**Finding the strain along [111] under uniaxial stress at which RuSi (P2_13) reaches a target density**

At which strain along [111] under uniaxial stress does the density of RuSi (P2_13) come to 8.211 g/cm³, within 0.010 g/cm³? This was determined from vdW-DF-cx calculations in SIESTA. Only the settings -3, -1.5, 0, +1.5 and +3 % are accessible in the present set of runs.

Starting from +3 %, we obtain 8.020 g/cm³. At this stage the result was too low. It is known that stretching a crystal usually lowers its density, so +1.5 % was chosen next, giving 8.082 g/cm³. The linear estimate from the last two runs is about -1.6 %. Choosing the nearest setting, -1.5 %, gives 8.208 g/cm³. This lies within the tolerance, and the search for 8.211 g/cm³ ended after three runs.